**The pressure at which Mg2ZnO3 (Pmmm) attains a chosen change in volume per atom**

Here the question is at which pressure the change in volume per atom of Mg2ZnO3 (Pmmm) comes to -0.80 % (within 0.10 %). Calculations with PBEsol in VASP provide the answer. Runs are available at 1.5, 3, 4.5 and 6 GPa and at no other settings.

At 3 GPa, the starting point, the result is -1.69 %. This is too low. We needed a second point to see which direction helps and chose 6 GPa, which gives -3.25 %. A straight line through the last two runs reaches the target at about 1.3 GPa. The nearest available setting is 1.5 GPa, which gives -0.86 %. This meets the target of -0.80 % within the tolerance, which concludes the search.